Which of the crystals that contain tungsten has the wanted minimum direct gap

This part records a search among 12 crystals that contain tungsten for a minimum direct gap of 0.330 eV, within 0.030 eV. Each candidate was calculated on its own with LDA in VASP. I took the crystal structures as relaxed with PBE+D3(BJ) and did not relax them again. I already had the mean atomic mass of each candidate. The list follows.

```
candidate         mean atomic mass (u)
WMoSe4 (P-6m2)                      99
WMoS4 (Pm)                          68
W3MoTe3Se4S (Pm)                   115
WSeS (P3m1)                         98
WMoTe2S2 (Cm)                      100
W3Se2S4 (Cm)                        93
WMoSe4 (Pmmn)                       99
W2Mo2SeS7 (P3m1)                    72
W2SeS3 (Cm)                         90
W2SeS3 (P3m1)                       90
WSe3 (P4/ncc)                      105
WMo3Se2S6 (P3m1)                    68
```

I chose candidates using a trend from earlier results for crystals that contain tungsten. Within this group, a higher mean atomic mass is mostly accompanied by a smaller minimum direct gap. The search began with WMoSe4 (Pmmn), which gave a minimum direct gap of 1.032 eV. That is too high, so I moved to a crystal with a higher mean atomic mass: WSe3, at 105 u. It gave 0.348 eV. That is the crystal I was looking for: WSe3, with 0.348 eV, found in two runs.